At which strain along [100] under uniaxial stress does the mean nearest-neighbour distance of B3AsP2 (I-4m2) come to 1.9704 Å, within 0.0005 Å? Calculations with LDA in Quantum ESPRESSO 7.5 answer the question. A run is possible at -1, -0.5, 0, +0.5 and +1 %, and at no setting in between or beyond.

The first run, at +1 %, gives 1.9724 Å. Because the value is too high and stretching a crystal usually moves its atoms apart, the search chooses 0 % next. That run returns 1.9687 Å.

A linear estimate from the last two runs puts the target near +0.46 %. We run at +0.5 %, the closest setting available, and obtain 1.9705 Å. With this result inside the tolerance, the search is complete.